# On the biaxial strain in the (0001) plane required for a given volume per atom of WMo3Se3S5 (P3m1)

The question considered here is which biaxial strain in the (0001) plane gives WMo3Se3S5 (P3m1) a volume per atom of 17.959 Å³, to within 0.050 Å³. It is answered with PBE+D3(BJ) calculations carried out in VASP. The set of settings at which calculations were possible is limited to -1.6, -0.8, 0, +0.8 and +1.6 %.

A first run is made at −1.6 %, giving 17.693 Å³. The search has so far produced a value that is too low. As stretching a crystal usually gives it more volume, the next run is made at −0.8 %, which returns 17.930 Å³. The result is therefore within the tolerance, and the search concludes.